**Finding the biaxial strain in the (001) plane that gives VCrS4 (P2/m) its wanted mean nearest-neighbour distance**

At which biaxial strain in the (001) plane does the mean nearest-neighbour distance of VCrS4 (P2/m) reach 2.3116 Å, within 0.0010 Å? Calculations with PBE+D3(BJ) in VASP 6.6.1 answer this. Only the settings -2, -1, 0, +1 and +2 % are available for a run, and the search stays within them.

At 0 %, the first calculation yields 2.3183 Å.
The current result is too high. Since stretching a crystal usually moves its atoms apart, the next run moves to -2 %, which gives 2.3042 Å.
The last two runs, joined by a straight line, point to about -1.0 %. At -1 %, the nearest available setting, we find 2.3111 Å.
This meets the target of 2.3116 Å within the tolerance, after three runs in total.

The table below lists every run described above, in the order in which we make them.

```
strain (%)  mean nearest-neighbour distance (Å)
0                                        2.3183
-2                                       2.3042
-1                                       2.3111
```